# Finding the biaxial strain in the (0001) plane at which AlGaO3 (R32) reaches the wanted density

My goal was a density of 5.150 g/cm³ for AlGaO3 (R32), within 0.010 g/cm³, by adjusting the biaxial strain in the (0001) plane. I did the calculations in MACE at the MACE-MPA-0 level. Of all the settings, only -2, -1, 0, +1 and +2 % are open to me for runs.

My first run, at −1 %, gave 5.218 g/cm³. The value so far was too high. Since stretching a crystal usually lowers its density, I knew which side to go to, and the next run at +1 % gave 5.080 g/cm³. The last two runs, joined by a straight line, point to about 0.0 %. I went with 0 %, the closest I could do, which gave 5.149 g/cm³. This meets the target of 5.150 g/cm³ within the tolerance, and I ended the search after three runs.